### The density of Zr2Nb3N5 (R-3m) as a function of pressure

To establish the pressure that gives Zr2Nb3N5 (R-3m) a density of 7.830 g/cm³, within 0.007 g/cm³, a series of PET-MAD-S 1.6 calculations is run in UPET. Calculations are available only at 0, 1.5, 3 and 4.5 GPa.

Starting at 0 GPa, the calculation gives 7.781 g/cm³.

Pressure raises the density, as is known. As the value so far is too low, the search continues with 1.5 GPa, which produces 7.831 g/cm³.

This satisfies the tolerance. The search therefore ends, having required two runs in total.